The candidates are 9 crystals of space group F-43m. The goal is a density of 5.760 g/cm³, within 0.300 g/cm³. Each candidate is calculated separately with PBEsol in GPAW.

The mean atomic mass of every candidate is already known and is listed below.

```
candidate  mean atomic mass (u)
LiNiRhBi                  94.38
ZnCrFeCo                  58.04
GeCO4                     24.77
HfNi4Sn                   88.66
LiBeCuIr                  67.93
GaAgAu2                  142.88
MnNiPdGe                  73.17
Mg4ZrSnO8                 31.08
LuYZnOs                  129.87
```

The choice of candidates is guided by earlier results for crystals of space group F-43m. In these, the density is mostly higher when the mean atomic mass is higher. The search starts with Mg4ZrSnO8. The result is 4.539 g/cm³. The value is too low. LiBeCuIr is calculated next, because its mean atomic mass of 67.93 u is higher. The result is 10.577 g/cm³. This result is too high. The next candidate therefore has a lower mean atomic mass. It is ZnCrFeCo, with a mean atomic mass of 58.04 u. Its result is 8.022 g/cm³. No crystal meeting the target of 5.760 g/cm³ was found. The search rule and the computed results narrow the mean atomic mass to the range from 31.08 u to 58.04 u. None of the candidates not yet computed lies within that range. The closest computed value was 4.539 g/cm³, for Mg4ZrSnO8.